We have 11 crystals of space group Pm-3m that contain carbon and want the one whose shear modulus is 96.6 GPa, give or take 7.0 GPa. Using PBE in Quantum ESPRESSO 7.5, we compute the shear modulus candidate by candidate. For reference, these are the formation energies of the candidates from earlier calculations.

| candidate | formation energy (eV/atom) |
|---|---|
| La3InC | -0.35 |
| Ti4CN3 | -1.56 |
| Ti3CdC | -0.48 |
| Nb4CN3 | -0.91 |
| ZrRu3C | -0.35 |
| MgNi3C | -0.17 |
| ScRu3C | -0.29 |
| HfTa3C4 | -0.76 |
| ZnNi3C | -0.07 |
| La3AlC | -0.21 |
| LiNi3C | -0.09 |

Earlier results give a guide for crystals of space group Pm-3m that contain carbon: when the formation energy is higher, the shear modulus is mostly lower.

Starting with HfTa3C4, we get 222.8 GPa. The value is too high. Going to a higher formation energy, the next candidate is ZnNi3C at -0.07 eV/atom, giving 61.0 GPa. Going by a straight line through the last two points, a formation energy of about -0.22 eV/atom should hit the target. The nearest candidate left is La3AlC (-0.21 eV/atom), giving 35.0 GPa. The result for La3AlC moved away from the target, against the rule of thumb, so the formation energy is not all that counts. We carry on with the search. Since the result is below the target, we pick Ti3CdC, with a lower formation energy of -0.48 eV/atom. Result: 99.7 GPa. Close enough to 96.6 GPa. This crystal is the one we were after.